Finding the share of Ge replaced by Hf that gives SiGe2SnO8 (Imm2) a chosen lattice parameter c

The target is a lattice parameter c of 5.9993 Å for SiGe2SnO8 (Imm2), within 0.0200 Å, and the variable to adjust is the share of Ge replaced by Hf. Each run was a calculation with PBEsol in VASP 6.6.1. Because the available runs cover just 0, 25, 50, 75 and 100 %, the question can only be answered to the resolution of these settings.

I started at 0 %, which gives 5.8517 Å.

The first run used the setting at one end of the available range, and the value it gave was too low. This meant that only the settings on one side of it were left to try, so the next run used 50 %, which gave 5.9967 Å. This is close enough to 5.9993 Å to meet the tolerance, and so the search ended.